## Solution: choosing the pressure that gives GaSe (R3m) its wanted lattice parameter a

Problem: at which pressure does the lattice parameter a of GaSe (R3m) reach 3.76 Å, within 0.01 Å? Calculations with rev-vdW-DF2 in Quantum ESPRESSO answer this. Runs can be done only at 0, 1.5, 3 and 4.5 GPa.

To begin, 0 GPa is tried, giving 3.79 Å. Here the value is too high. It is known that pressure usually shortens the lattice parameters, so 1.5 GPa is chosen next. The run gives 3.76 Å. Here the result meets the target of 3.76 Å within the tolerance, and the search is finished.